**Computational screening of crystals of space group Pm that contain selenium by bulk modulus**

Which of 10 crystals of space group Pm that contain selenium has a bulk modulus of 14 GPa, within 2 GPa? We calculate bulk modulus for one candidate at a time, at the MACE-MPA-0 level with MACE 0.3.16.

From earlier calculations, the volume per atom of every candidate is already known and is given in the following table.

```json
[
  {"candidate": "TiSbTe2Se2", "volume per atom (Å³)": 30.78},
  {"candidate": "Li2Al2SeS3", "volume per atom (Å³)": 21.15},
  {"candidate": "Mg2Hg2TeSe3", "volume per atom (Å³)": 30.60},
  {"candidate": "PdPt3TeSe3", "volume per atom (Å³)": 23.42},
  {"candidate": "Zn3HgTe2Se2", "volume per atom (Å³)": 28.22},
  {"candidate": "MgCd5Se3S3", "volume per atom (Å³)": 27.71},
  {"candidate": "MgZn3Se4", "volume per atom (Å³)": 24.63},
  {"candidate": "Mg3Cd2Hg5TeSeS8", "volume per atom (Å³)": 27.16},
  {"candidate": "Cd2Pb2Te2SeS", "volume per atom (Å³)": 32.89},
  {"candidate": "Cd8Te3Se2S3", "volume per atom (Å³)": 30.87}
]
```

Earlier results for crystals of space group Pm that contain selenium indicate that those with a larger volume per atom mostly have a lower bulk modulus, which is used to guide the search.

For Li2Al2SeS3, the first candidate, the calculated bulk modulus is 38 GPa.

Next is MgZn3Se4, whose volume per atom of 24.63 Å³ is larger. Its result is 53 GPa.

For MgZn3Se4, the value departs from the target despite the guidance from volume per atom. Other factors evidently matter, and the search goes on. A larger volume per atom is needed, and Cd8Te3Se2S3 (30.87 Å³) is calculated next, returning 41 GPa.

Since the value is too high, Cd2Pb2Te2SeS is tried next, having a larger volume per atom of 32.89 Å³. It yields 14 GPa.

With this, the crystal sought is found after four runs.